Picking one of the crystals of four elements by its effective hole mass

The aim is to find, among 11 crystals of four elements, one with an effective hole mass of 0.439 mₑ, to within 0.040 mₑ. Candidates are calculated one after another with optB86b-vdW, using VASP. Structural relaxation was done first, with PBEsol, and the calculations here were run on the resulting structures. Here are the minimum direct gaps of all candidates, taken from earlier calculations.

| candidate | structure | minimum direct gap (eV) |
|---|---|---|
| AlGa2In3P6 | P31m | 0.997 |
| KLuZnH6 | P3m1 | 1.583 |
| YScInN3 | I4mm | 0.653 |
| LaYAl2O6 | I-42m | 3.710 |
| Zr2TiPb3O9 | Pm | 2.798 |
| BaSrZr2O6 | Amm2 | 3.580 |
| Sr2ZrGeO6 | Amm2 | 2.801 |
| BaHfAl2O6 | I-42m | 3.425 |
| KLuCdH6 | P3m1 | 1.492 |
| BaCaTi2O6 | R3m | 2.300 |
| YScAlN3 | I4mm | 0.508 |

Among crystals of four elements, a larger minimum direct gap has mostly gone with a larger effective hole mass in earlier results. The search uses this to pick candidates.

1. We start with LaYAl2O6. Its effective hole mass comes out as 1.091 mₑ.
2. The result is too high. We move to a crystal with a smaller minimum direct gap, BaCaTi2O6 (2.300 eV), which gives 1.229 mₑ.
3. For BaCaTi2O6 the value went the wrong way. This shows that minimum direct gap is only a rough guide, and the search continues. Since the value lies above the target, we take YScAlN3, whose minimum direct gap is smaller at 0.508 eV. Its result is 0.404 mₑ.

This crystal is the one that was looked for, so the search stops here.